Sought: the biaxial strain in the (001) plane at which TiN (rock salt) has a maximum zone-centre phonon frequency without LO shift of 518 cm⁻¹, within 3 cm⁻¹. Calculated with MEAM in LAMMPS 22 Jul 2025. Runs are possible only at the following settings: 0, +0.75, +1.5 and +2.25 %.

At 0 % the result is 458 cm⁻¹. Run one, at the limit of the range, gave too low a value, which leaves the settings on one side. Of these, +1.5 % is next and yields 500 cm⁻¹. A linear estimate through the last two results gives about +2.14 %. Nearest available is +2.25 %: 520 cm⁻¹. This meets the target within the tolerance. The search ends after three runs.